## Search among crystals of space group Pm-3m that contain fluorine for a crystal with a given heat capacity at 300 K

The question is which of 12 crystals of space group Pm-3m that contain fluorine has a heat capacity at 300 K of 25.41 J/(K·mol of atoms), within 0.10 J/(K·mol of atoms). I calculate the heat capacity at 300 K for one candidate at a time with PET-OMAD-S in UPET 0.3.1. I use the known mean atomic mass of each candidate, given in this table:

```
candidate,mean atomic mass (u)
CaCd3F8,44.1
CdPb3F8,73.8
CsRb3F4,58.2
Na4HF3,18.7
Sr3CaF8,37.9
Cs3RbF4,70.0
BaPb3F8,75.9
BaSr3F8,46.0
Ca3CdF8,32.1
CsK3F4,40.8
Ba3PbF8,64.3
RbK3F4,34.8
```

Among crystals of space group Pm-3m that contain fluorine, a higher mean atomic mass has mostly gone with a higher heat capacity at 300 K in earlier results. I let this guide my choice. I start with CaCd3F8. Its heat capacity at 300 K comes out as 23.11 J/(K·mol of atoms). With the result below the target, I go to a higher mean atomic mass and calculate CdPb3F8 (73.8 u). It gives 24.89 J/(K·mol of atoms). Too low. The next candidate has a higher mean atomic mass: BaPb3F8 (75.9 u). The result is 25.42 J/(K·mol of atoms). The result is close enough to 25.41 J/(K·mol of atoms), so this crystal is my answer.